Which of 12 crystals of three elements has a minimum direct gap of 0.461 eV, within 0.100 eV? The minimum direct gap is calculated with PBEsol+U in VASP, one candidate at a time. The geometries used here had been relaxed with PBEsol. Each candidate is listed below with its mean atomic mass, which is already known.

| candidate | structure | mean atomic mass (u) |
|---|---|---|
| Ag2AuCl3 | Cmcm | 87 |
| La2Ti2O7 | Fd-3m | 44 |
| ZrSiO4 | P2/c | 31 |
| HfGeO4 | P-4m2 | 53 |
| Ga2HgS4 | I-4 | 67 |
| Cu2AuCl3 | Cmc2_1 | 72 |
| CdZnS2 | P3m1 | 60 |
| Zn5Te4Se | I-4 | 92 |
| Zn3SeS2 | Imm2 | 57 |
| Zn2TeSe | P3m1 | 84 |
| HfSnO4 | P-4m2 | 60 |
| Mg4ZnO5 | I4/mmm | 24 |

Earlier results for crystals of three elements show that a higher mean atomic mass mostly comes with a smaller minimum direct gap. This trend guides the choice of candidates.

The calculation for HfSnO4, chosen first, gives a minimum direct gap of 2.003 eV. This is above the target, so the next candidate has a higher mean atomic mass: Ag2AuCl3, with a mean atomic mass of 87 u. It gives 0.218 eV. Linear estimation from the last two results places the target near a mean atomic mass of 83 u. The closest remaining candidate is Zn2TeSe, at 84 u, which gives 0.740 eV. The search ends without a match. From the results so far and the rule that guided the search, the wanted crystal should have a mean atomic mass between 84 u and 87 u, but none of the untried candidates lies in that interval. The closest result was that of Ag2AuCl3, at 0.218 eV.